Calculations with RPBE in SIESTA 5.4.2 are used to search 9 crystals of space group R-3c for one whose band gap comes to 4.0 eV, allowing a deviation of 0.2 eV, with one candidate calculated at a time. Already known for each candidate is the mean atomic mass, which the following table lists.

| candidate | mean atomic mass (u) |
|---|---|
| Sc2O3 | 27.6 |
| AlGaO3 | 28.9 |
| In2O3 | 55.5 |
| YAlO3 | 32.8 |
| Al5Ir | 54.5 |
| AlF3 | 21.0 |
| Al2O3 | 20.4 |
| LaAlO3 | 42.8 |
| CoF3 | 29.0 |

For crystals of space group R-3c, earlier results indicate that a higher mean atomic mass mostly comes with a smaller band gap. This relation is used to direct the search. The first crystal calculated is YAlO3, which gives 5.0 eV. The result is too high, so a candidate with a higher mean atomic mass is needed, and Al5Ir, at 54.5 u, gives 0.0 eV. Because the value is below the target, LaAlO3 is tried next, since its mean atomic mass of 42.8 u is lower. It returns 3.9 eV. The search concludes with LaAlO3, which reaches 3.9 eV and so meets the target of 4.0 eV after three runs.